The aim is to find the pressure at which Zr2Pb2N3F3 (Pmmm) has a lattice parameter c of 8.47 Å, to within 0.01 Å. Each trial setting is calculated with PBEsol using SIESTA 5.4.2. Runs are available at 0, 5, 10 and 15 GPa and at no other settings.

At 0 GPa, the starting point, the calculation yields 8.68 Å. The value obtained so far is too high. Since pressure usually shortens the lattice parameters, the next run uses 5 GPa, which gives 8.60 Å.

At 15 GPa, the available setting closest to the linear estimate of 13.1 GPa from the last two runs, the result is 8.47 Å. With this result inside the tolerance, we stop after three runs.